# Screening of films with (001) faces for a target ionisation energy

Among 13 films with (001) faces, a crystal with an ionisation energy of 8.391 eV (tolerance 0.200 eV) was sought. Each candidate was calculated in turn with HSE06@PBE in GPAW. The structures were not relaxed in these runs. They had been relaxed earlier with r2SCAN. Earlier calculations had given the following values of band gap for the candidates.

| candidate | crystal structure | film | band gap (eV) |
|---|---|---|---|
| HfSe2(001) | P2_1/c | 9.9 Å | 1.821 |
| Li9Bi2Sb(001) | Immm | 7.0 Å | 1.028 |
| AlN(001) | rock salt | 4.0 Å | 4.139 |
| YN(001) | rock salt | 17.2 Å | 1.316 |
| SiGeO4(001) | C2 | 12.7 Å | 5.048 |
| PbSe(001) | rock salt | 6.2 Å | 1.883 |
| ZrHfO4(001) | P-42_1m | 12.9 Å | 5.522 |
| AlAs(001) | Pa-3 | 10.4 Å | 1.897 |
| BaO(001) | rock salt | 5.5 Å | 3.112 |
| PbF2(001) | P4_12_12 | 6.0 Å | 5.396 |
| GeO2(001) | P4_12_12 | 10.8 Å | 4.125 |
| CsGaS2(001) | C2/c | 5.5 Å | 3.897 |
| RbF(001) | rock salt | 11.5 Å | 6.789 |

For films with (001) faces, earlier results indicated that the ionisation energy was mostly higher where the band gap was larger. The search made use of this.

The first candidate was SiGeO4(001), with an ionisation energy of 9.427 eV.

Since the value exceeded the target, GeO2(001) was chosen for its smaller band gap of 4.125 eV. The result was 9.387 eV.

To bring the value down, a smaller band gap was needed. BaO(001), at 3.112 eV, was calculated and returned 4.130 eV.

By linear estimate, the target corresponded to a band gap of about 3.933 eV. CsGaS2(001) was the closest remaining match at 3.897 eV and gave 5.575 eV.

Result: no crystal found. The rule used for the search, together with the results obtained, indicated a band gap between 3.897 eV and 4.125 eV. None of the candidates not yet tried lay within those limits. The closest was GeO2(001), at 9.387 eV. In total, four runs were made.